For AgBr (rock salt), the aim is to locate the share of Ag replaced by Li at which the linear thermal expansion coefficient at 300 K equals 39.11 ×10⁻⁶/K within 0.80 ×10⁻⁶/K. The runs below were done with PBEsol in Quantum ESPRESSO. For this question the available runs cover 0, 25, 75 and 100 % only.

The opening run is made at 0 % and comes out at 27.24 ×10⁻⁶/K. The opening run sat at the end of the available range and fell short of the target. Only one direction is left to try, so 75 % follows, with a result of 38.87 ×10⁻⁶/K. This result lies within the tolerance, and the search ends.